Screening crystals that contain carbon for a chosen value of the bulk modulus

We have 10 crystals that contain carbon and want one with a bulk modulus of 246.1 GPa, give or take 8.0 GPa. The bulk modulus is obtained from SevenNet-0 calculations in SevenNet, for one candidate after another.

The following table collects the volume per atom of the candidates, as found in earlier calculations.

| candidate | volume per atom (Å³) |
|---|---|
| Hf2TiC2O (I4/mmm) | 11.59 |
| SiGeSnC3 (Cm) | 13.07 |
| AlIn3C2O2 (P3m1) | 15.78 |
| Mn2FeSnC (P4/mmm) | 11.91 |
| VW2MoC4 (Pmm2) | 10.21 |
| Nb2WCN2 (P3m1) | 11.12 |
| Hf2Ta5C7 (I4/mmm) | 11.57 |
| Zr2InC (P6_3/mmc) | 18.58 |
| Ti3TaC4 (Pm-3m) | 10.48 |
| Hf6TiC7 (R-3m) | 12.25 |

Among crystals that contain carbon, a larger volume per atom has mostly gone together with a lower bulk modulus in earlier results, and we use this to choose.

1. The search begins with Hf2Ta5C7, which gives 308.4 GPa.
2. That is too high, so next we take a crystal with a larger volume per atom: Hf6TiC7, whose volume per atom is 12.25 Å³. It gives 250.8 GPa.

That matches 246.1 GPa within the tolerance, so this crystal is the one sought, found after two runs.